### Screening of crystals that contain gallium for a set longitudinal speed of sound

This search looks among 13 crystals that contain gallium for a longitudinal speed of sound of 8.7 km/s, within 0.1 km/s, calculating one candidate at a time with PET-MAD-S 1.6 in UPET.

For every candidate, the mean atomic mass is known in advance:

| candidate | mean atomic mass (u) |
|---|---|
| GaP (wurtzite) | 50 |
| GaPt3 (Cu3Au type) | 164 |
| Al2GaSbP2 (P3m1) | 51 |
| Zn4AlGaAg2Se8 (Amm2) | 75 |
| GaIn2Sb2As (Cm) | 103 |
| ScAl2GaN4 (P-42m) | 28 |
| Ga3AgAs2Te2 (P-4m2) | 90 |
| Mg3GaC (Pm-3m) | 31 |
| Ga2TeSe2 (I4_1md) | 85 |
| Al2GaIn2P5 (R3m) | 51 |
| GaAl3As4 (P-43m) | 56 |
| Ga3In3AsP5 (P3m1) | 65 |
| AlGa4As5 (R3m) | 68 |

In earlier results for crystals that contain gallium, crystals with a higher mean atomic mass mostly show a lower longitudinal speed of sound, and the candidates are chosen accordingly.

First, GaAl3As4 is calculated, giving 5.4 km/s. ScAl2GaN4 follows, as its mean atomic mass of 28 u is lower and the last result was too low. The result is 8.7 km/s. At 8.7 km/s, ScAl2GaN4 meets the target. In total, two runs were made.